This section searches 11 single layers for a crystal with an electron affinity of 3.6 eV, allowing a deviation of 0.2 eV. Calculations with RPBE in GPAW 26.7.0 are carried out for one candidate after another. All structures had first been relaxed using PBE, and these calculations start from the relaxed geometries.

Values of the band gap for the candidates are known from earlier calculations and are collected below.

```
candidate      band gap (eV)
InBr                   2.544
TiSnS4                 0.161
Zr2TeSeS2              0.264
TaRhS4                 0.504
ZrTiSn2S8              0.251
InCl                   2.922
ZrSnS4                 0.393
As2Se3                 0.715
Sb2Se3                 0.810
InI                    2.315
Al7GaTe2Se2S4          1.617
```

In earlier results for single layers, those with a larger band gap mostly had a smaller electron affinity. The search relies on this trend when choosing candidates.

The first calculation is made for InCl and yields 2.1 eV. Since the result is below the target, a crystal with a smaller band gap is chosen next. This is Al7GaTe2Se2S4, whose band gap is 1.617 eV, and its result is 3.5 eV. This crystal meets the target of 3.6 eV within the tolerance, and the search ends after two runs.